At what biaxial strain in the (100) plane does the density of Ba2LaRuO6 (P-1) reach 6.47 g/cm³, to within 0.01 g/cm³? We answer this with HSE06 calculations in the unnamed plane-wave code. Calculations are available only at -0.5, 0, +0.5 and +1 %, so the answer has to be one of these settings.

At 0 %, the starting point, the result is 6.53 g/cm³. At present the result is too high. We know that stretching a crystal usually lowers its density, and this points towards +0.5 %. That setting gives 6.50 g/cm³.

Fitting a straight line to the last two runs puts the target at about +1.00 %. We take +1 %, as close as we can get, and find 6.47 g/cm³. We have thus reached 6.47 g/cm³ within the tolerance, and the search finishes here.